### Band gap across crystals that contain indium: progress toward a match

We set out to find which of 10 crystals that contain indium has a band gap of 2.61 eV, within 0.08 eV, calculating the band gap with PBE0 in the unnamed plane-wave code for one candidate at a time. Structural relaxation had already been carried out with PBE before these values were calculated.

Below, each candidate appears with its mean atomic mass, which was available from the outset.

| candidate | mean atomic mass (u) |
|---|---|
| YAlIn2N4 (Cm) | 50.2 |
| Sc3InN4 (Cmmm) | 38.2 |
| AlGaIn2N4 (Cm) | 47.8 |
| InP (zinc blende) | 72.9 |
| ScAlIn2N4 (Fmmm) | 44.7 |
| AlInP2 (R3m) | 50.9 |
| Sc3InN4 (R-3m) | 38.2 |
| In2PN (P-4m2) | 68.7 |
| ScAlIn2N4 (Cm) | 44.7 |
| Al4In3Sb4As3 (R3m) | 83.2 |

Among crystals that contain indium, a higher mean atomic mass has generally gone together with a smaller band gap in earlier results, so the search was steered accordingly. A first calculation, for AlGaIn2N4, yielded a band gap of 2.32 eV. As that fell short of the target, ScAlIn2N4 (Fmmm) followed, a crystal with a lower mean atomic mass (44.7 u), and it gave 2.68 eV. That matches the target of 2.61 eV, and the search was complete.